# Band gap of Al6As5P (Pm) as a function of share of As replaced by Sb

Calculations with mBJ in VASP are used to locate the share of As replaced by Sb at which the band gap of Al6As5P (Pm) equals 1.40 eV to within 0.02 eV. All calculations used structures relaxed beforehand with r2SCAN. Runs are available only at 0, 40, 60 and 100 %.

The first run, at 0 %, gives 2.09 eV.

The starting run, at the edge of the range, returned a value above the target. This leaves settings on a single side. The run with 60 % follows and yields 1.35 eV.

The target lies between the results at 0 % and 60 %, so the next run is at 40 %, which gives 1.41 eV.

The search is complete after three runs, since this value is within the tolerance.